This entry searches 9 crystals that contain aluminium for a minimum direct gap of 0.82 eV, within 0.10 eV. Each candidate is calculated in turn with TPSS in VASP 6.6.1. The mean atomic mass of each candidate is already known and listed below.

```
candidate         mean atomic mass (u)
AlIn5As4P2 (Cm)                   80.2
Al2GaN3 (I4/mmm)                  27.6
GaAlN2 (Pmn2_1)                   31.2
Al2InP3 (I-4m2)                   43.6
GaAlP2 (R3m)                      39.7
Al3AsP2 (P3m1)                    36.3
Al2InAs3 (I-4m2)                  65.6
AlB3N4 (P-43m)                    14.4
Al2Ga3N5 (I-4m2)                  33.3
```

The choice is guided by earlier results for crystals that contain aluminium. In these, a higher mean atomic mass mostly comes with a smaller minimum direct gap. The first candidate is Al2Ga3N5. Its minimum direct gap comes out at 2.43 eV. Too high. Al2InAs3 is chosen next for its higher mean atomic mass of 65.6 u. The result is 1.13 eV. By a straight line through the last two results, the target lies at a mean atomic mass of about 73.3 u. Among those not yet calculated, AlIn5As4P2 is closest, with 80.2 u. Its result is 0.22 eV. Search closed without a match after three runs. The results so far and the search rule put the wanted mean atomic mass between 65.6 u and 80.2 u. No untried candidate has a mean atomic mass in that interval. The closest result was that of Al2InAs3, at 1.13 eV.